Candidates from 13 crystals that contain selenium are calculated one by one with SCAN in VASP until one has a band gap of 1.148 eV within 0.060 eV. Before the calculations, each structure was relaxed with r2SCAN. For all candidates, the mean atomic mass is known beforehand and listed below.

| candidate | structure | mean atomic mass (u) |
|---|---|---|
| Pd4Bi4TeSe3 | R3 | 135.51 |
| MgSe | rock salt | 51.64 |
| Zn2SnTe2Se | Cm | 97.27 |
| Zn5TeSeS3 | Imm2 | 62.97 |
| PdPt3Te3Se5 | R3 | 122.44 |
| Cd2Hg2Te3Se | Cm | 135.97 |
| TlMo6Se8 | R-3 | 94.12 |
| Co4Se3S5 | R3 | 52.75 |
| InAgSe2 | I-42d | 95.16 |
| RbAgSe | half-Heusler | 90.77 |
| Cd2SeS | I2_12_12_1 | 83.96 |
| PdSe | rock salt | 92.70 |
| Cd2SeS | Cm | 83.96 |

Among crystals that contain selenium, a higher mean atomic mass has mostly gone with a smaller band gap in earlier results. The choice is guided by this.

The search begins with MgSe, with a band gap of 2.419 eV. The value exceeds the target, so Zn2SnTe2Se, with a higher mean atomic mass of 97.27 u, comes next and gives 0.311 eV. Too low. The next candidate has a lower mean atomic mass: Zn5TeSeS3, at 62.97 u, gives 1.518 eV. Since the result is too high, we turn to a higher mean atomic mass and take Cd2SeS (Cm) (83.96 u). It gives 1.176 eV. It is thus the crystal sought, identified after four runs.